In this example, runs with PBEsol in GPAW 26.7.0 are made at different settings of thickness of a film with (110) faces until the ionisation energy of NaBr (rock salt) lies within 0.006 eV of 5.978 eV. The admissible settings are 4.2, 8.4, 12.5 and 16.7 Å, and no values between them are computed.

We begin at 8.4 Å, which yields 6.048 eV.

The value is too high. To learn which way it moves, a second run is made at 12.5 Å, and the result is 5.981 eV. The target is reached within the tolerance after two runs, and the search ends here.